The task is to find, among 9 crystals that contain germanium, one with a band gap of 1.01 eV, within 0.10 eV. Candidates are calculated one by one with G0W0@PBE in VASP. These calculations start from structures already relaxed with PBEsol. The mean atomic mass is known for every candidate. It is given below:

| candidate | structure | mean atomic mass (u) |
|---|---|---|
| Si5Ge | Imm2 | 35.51 |
| GePbC2 | P3m1 | 75.96 |
| V2Co2SiGe | P-4m2 | 53.41 |
| ScTaSiGeO8 | I-4m2 | 37.88 |
| TiGeO3 | cubic perovskite | 33.70 |
| HfGeSn2As4 | Cm | 98.53 |
| GeC5 | P3m1 | 22.11 |
| Si2Ge | C2/m | 42.93 |
| Si2Ge3Sn | Imm2 | 65.46 |

For crystals that contain germanium, mean atomic mass and band gap mostly move in opposite directions in earlier results. A higher mean atomic mass thus points to a smaller band gap. This rule is limited to crystals that contain germanium. For the first candidate, GePbC2, the band gap is 0.67 eV. This is too low. The next candidate should have a lower mean atomic mass. V2Co2SiGe, at 53.41 u, gives 0.86 eV. A linear estimate from the last two results points to a mean atomic mass of about 35.61 u. The closest candidate left is Si5Ge, with 35.51 u. Its result is 1.03 eV. Its result meets the target of 1.01 eV. This crystal is the answer.